Among 11 crystals with the Heusler structure, a crystal with a lattice parameter a of 6.7077 Å within 0.0300 Å is sought. The lattice parameter a is obtained for one candidate after another from revTPSS calculations in VASP 6.6.1.

The table below lists the known mean atomic mass for each candidate.

```json
[
  {"candidate": "TiNi2Sn", "mean atomic mass (u)": 70.99},
  {"candidate": "LiGa2Ru", "mean atomic mass (u)": 61.86},
  {"candidate": "LiGa2Rh", "mean atomic mass (u)": 62.32},
  {"candidate": "LiGa2Ir", "mean atomic mass (u)": 84.65},
  {"candidate": "TiAlNi2", "mean atomic mass (u)": 48.06},
  {"candidate": "ScAlAg2", "mean atomic mass (u)": 71.92},
  {"candidate": "ScCdAg2", "mean atomic mass (u)": 93.28},
  {"candidate": "ScInAg2", "mean atomic mass (u)": 93.88},
  {"candidate": "MgScAg2", "mean atomic mass (u)": 71.25},
  {"candidate": "TiGaNi2", "mean atomic mass (u)": 58.74},
  {"candidate": "LiGa2Pd", "mean atomic mass (u)": 63.20}
]
```

The selection relies on a trend seen in earlier results for crystals with the Heusler structure: those with a higher mean atomic mass mostly have a larger lattice parameter a.

1. A first calculation, for LiGa2Ru, gives 5.9719 Å.
2. With the result too low, a candidate with a higher mean atomic mass is selected, namely ScCdAg2 at 93.28 u. It yields 6.6624 Å.
3. Since the result falls short of the target, the next candidate should have a higher mean atomic mass. This is ScInAg2 (93.88 u), which gives 6.6881 Å.

This is the crystal that was sought, and the search ends.